Screening point defects in crystals that contain nitrogen for a given maximum gap near the Fermi level

Using PBEsol in VASP, we calculate the maximum gap near the Fermi level of 11 point defects in crystals that contain nitrogen one by one until a value of 0.83 eV, within 0.09 eV, is found.

The distance to the site's neighbours of each candidate is known from earlier calculations and is listed below.

| candidate | crystal structure | defect | mean distance to neighbours (Å) |
|---|---|---|---|
| TaNbN2 | Imm2 | 11.1% Zr | 2.268 |
| YSc2In3N6 | P3m1 | C-doped, cell of 36 atoms | 2.338 |
| Sc2AlN3 | Immm | Pb-doped, cell of 30 atoms | 2.270 |
| GaAl3N4 | P-43m | Pb-doped, cell of 32 atoms | 2.243 |
| GaN | wurtzite | Na-doped, cell of 36 atoms | 2.226 |
| Ti3Si3N8 | P-6 | Sb-doped, cell of 28 atoms | 2.019 |
| Al4GaN5 | R3m | In-doped, cell of 40 atoms | 2.081 |
| Ga3AlN4 | P-43m | Si-doped, cell of 32 atoms | 1.784 |
| GaAlN2 | Pmc2_1 | Si-doped, cell of 32 atoms | 1.786 |
| ScAl2N3 | Immm | Sn-doped, cell of 30 atoms | 2.168 |
| ScGaIn2N4 | P3m1 | Sn-doped, cell of 32 atoms | 2.137 |

Earlier results for point defects in crystals that contain nitrogen show that those with a larger distance to the site's neighbours mostly have a smaller maximum gap near the Fermi level. This guides the choice of candidates.

The calculation begins with Si-doped GaAlN2 and yields 2.98 eV. The value is too high. We therefore turn to Pb-doped Sc2AlN3, whose distance to the site's neighbours is larger at 2.270 Å, and obtain 0.83 eV. With a result matching 0.83 eV, this crystal is the one sought, identified after two runs.